**Screening of crystals that contain phosphorus for a given estimated Vickers hardness**

The aim was to find which of 8 crystals that contain phosphorus has an estimated Vickers hardness of 7.34 GPa, within 0.30 GPa. Candidates were calculated one after another using r2SCAN+D3(BJ) in GPAW 26.7.0.

The table below lists the volume per atom of each candidate, taken from earlier calculations.

\begin{tabular}{lrr}
\hline
candidate & structure & volume per atom (Å³) \\
\hline
GaBP2 & P-4m2 & 15.65 \\
AlP & wurtzite & 20.35 \\
GaP & wurtzite & 20.30 \\
BP & wurtzite & 11.55 \\
InP & zinc blende & 25.36 \\
AlBP2 & R3m & 15.87 \\
InP & wurtzite & 25.31 \\
AlGa2P3 & I-4m2 & 20.32 \\
\hline
\end{tabular}

In earlier results for crystals that contain phosphorus, crystals whose volume per atom is larger mostly have a lower estimated Vickers hardness. We rely on this trend when selecting candidates.

The first candidate was GaBP2, with an estimated Vickers hardness of 13.44 GPa. The value was too high. The next candidate, GaP, has a larger volume per atom of 20.30 Å³, and it gave 8.43 GPa. A linear estimate from the last two results places the target near a volume per atom of 21.31 Å³. The closest remaining candidate is AlP (20.35 Å³), which gave 7.53 GPa. It is therefore the crystal that was looked for. The search required three runs.